**Searching films that contain silicon for a given work function**

The question now is which of 8 films that contain silicon has a work function of 4.4 eV, to within 0.1 eV. I calculate the work function with r2SCAN in the unnamed code, one candidate at a time.

Earlier calculations give me the mean nearest-neighbour distance for each candidate, as follows.

\begin{tabular}{lrrr}
\hline
candidate & crystal structure & film & mean nearest-neighbour distance (Å) \\
\hline
Ti2SiGe(010) & C2/m & 5.5 Å & 2.6310 \\
SrPt2Si(11-20) & P6\_222 & 4.1 Å & 2.4447 \\
ThSi2(110) & I4\_1/amd & 4.3 Å & 2.6218 \\
Si5C3(11-20) & P3m1 & 4.8 Å & 1.8175 \\
CoNiSiGe(010) & Pmc2\_1 & 17.3 Å & 2.2663 \\
CaCo2Si2(100) & I4/mmm & 7.7 Å & 2.3690 \\
Ti2MoSi6(001) & C222 & 19.4 Å & 2.5412 \\
Ba3Al2Si2(010) & – & 10 Å, Ba at the surface & 2.8814 \\
\hline
\end{tabular}

Within films that contain silicon, earlier results point to a trend: the mean nearest-neighbour distance and the work function mostly move in opposite directions. I choose the next candidate with this in mind.

To begin, I calculate SrPt2Si(11-20) and obtain a work function of 3.1 eV.

That is too low, so I turn to a crystal with a smaller mean nearest-neighbour distance: Si5C3(11-20), at 1.8175 Å. It gives 4.7 eV.

The result is too high. The next candidate should have a larger mean nearest-neighbour distance, so I take CoNiSiGe(010), with 2.2663 Å, and obtain 4.4 eV.

The result lies within the tolerance of the target, which makes this the crystal I wanted.